Task: find, among 15 crystals that contain lanthanum, a crystal whose formation energy is -1.653 eV/atom (tolerance 0.100 eV/atom). Method: PBEsol, program: Quantum ESPRESSO 7.5, one candidate per run. From earlier calculations, the mean nearest-neighbour distance of every candidate is known. The values are:

\begin{tabular}{lrr}
\hline
candidate & structure & mean nearest-neighbour distance (Å) \\
\hline
La4NiCuO8 & Cmmm & 2.1736 \\
La4FeCo3Si4 & I-42m & 2.5368 \\
LaTaO4 & P2\_1/c & 2.0293 \\
Li2LaAlO4 & C2/m & 1.8985 \\
La6ZnSnC2 & P4/mmm & 2.7732 \\
La2FeCoSi2 & P-4m2 & 2.5375 \\
La2Cu2PbO6 & I4/mmm & 2.1231 \\
BaLaPbPO6 & F-43m & 2.0255 \\
KLaHf2S6 & P4/mmm & 2.6441 \\
La2ZnNiO6 & R-3 & 2.0000 \\
LaTiAlPbO6 & F-43m & 2.0696 \\
LaScHf2O7 & C2 & 2.0122 \\
BaLaAg4 & F-43m & 3.0746 \\
LaYSc2O6 & P-3m1 & 2.1021 \\
LiLaTi2O6 & P4/mmm & 2.0701 \\
\hline
\end{tabular}

Among crystals that contain lanthanum, a larger mean nearest-neighbour distance has mostly gone with a higher formation energy in earlier results. The search uses this as a guide.

BaLaAg4 is calculated first and gives -0.126 eV/atom. To lower the result, KLaHf2S6 is taken next, with a smaller mean nearest-neighbour distance of 2.6441 Å. It gives -1.655 eV/atom. This crystal meets the target -1.653 eV/atom within the tolerance, so it is the one sought. The search ends after two runs.